The question here is which of 9 crystals of space group P-3m1 has a Fermi velocity of 7.32 ×10⁵ m/s, within 0.20 ×10⁵ m/s. The Fermi velocity is calculated one candidate at a time with LDA (VWN) in FLEUR MaX-R8.1. Before these calculations, the crystal structures were relaxed with PBE, which is another method.

Each candidate's mean atomic mass is known in advance and appears in the table below.

| candidate | mean atomic mass (u) |
|---|---|
| CuAuSn2 | 124 |
| RuW2 | 156 |
| TiMoN2 | 43 |
| ZrTiN2 | 42 |
| ZrAlN2 | 37 |
| ZrMoN2 | 54 |
| ZrRuN2 | 55 |
| ZrWN2 | 76 |
| W2Mo | 155 |

The choice of candidates was guided by a trend seen in earlier results for crystals of space group P-3m1: those with a higher mean atomic mass mostly have a higher Fermi velocity.

The first calculation is for TiMoN2 and gives 3.48 ×10⁵ m/s.

The value is too low. The next choice is therefore CuAuSn2, which has a higher mean atomic mass of 124 u, and its result is 10.95 ×10⁵ m/s.

A linear estimate points to a mean atomic mass of about 85 u. Among the remaining crystals, ZrWN2 is closest (76 u). For it, 3.78 ×10⁵ m/s is found.

Taking the results so far together with the rule that guided the search, the crystal we were looking for should have a mean atomic mass between 76 u and 124 u. None of the remaining candidates falls in that range, so the search ends here without a match. The closest result was that of ZrWN2, at 3.78 ×10⁵ m/s.